This section determines the strain along [111] under uniaxial stress at which the uniaxial stress of ZnS (zinc blende) equals -2.39 GPa to within 0.20 GPa, using WC calculations in Quantum ESPRESSO 7.5. Only the settings -2, -1, +1 and +2 % are accessible to the calculations.

At +2 %, the first calculation yields 2.35 GPa. The current value is too high. It is known that more stretching needs more tensile stress. The search therefore moves to -1 %, which yields -1.19 GPa. The straight line through the two most recent results meets the target at roughly -2.0 %. At -2 %, the nearest setting that can be used, the calculation gives -2.40 GPa. With this result inside the tolerance, the search ends.